# Selection of a crystal with a specified band gap from crystals that contain magnesium

Among 9 crystals that contain magnesium, one with a band gap of 2.43 eV, within 0.10 eV, was sought. The band gap was calculated for one candidate at a time with the unnamed code at the r2SCAN+D4 level.

The following table lists the candidates together with their known mean atomic mass.

| candidate | mean atomic mass (u) |
|---|---|
| Mg3As2 (Pn-3m) | 45 |
| Mg2CdHg2Te5 (C222) | 120 |
| MgSe (rock salt) | 52 |
| MgO (wurtzite) | 20 |
| Mg2Cd3Se5 (I-4m2) | 78 |
| MgAl2O4 (Imma) | 20 |
| MgSbSe3 (R-3) | 77 |
| MgCd5As4 (P-42m) | 89 |
| Mg5ZnO6 (R3) | 24 |

Among crystals that contain magnesium, a higher mean atomic mass has mostly been found together with a smaller band gap in earlier results. The choice of the next candidate is guided by this.

For Mg2Cd3Se5, calculated first, the result was 1.83 eV.

A result below the target was obtained, so MgSbSe3 was selected, having a lower mean atomic mass of 77 u. The calculation gave 1.31 eV.

The result for MgSbSe3 moved away from the target, contrary to the rule of thumb. The mean atomic mass is therefore not the only factor, and the search was continued. A result below the target was obtained, so MgSe was selected, having a lower mean atomic mass of 52 u. The calculation gave 2.50 eV.

The target of 2.43 eV is thus met within the tolerance, and the search is concluded after three runs.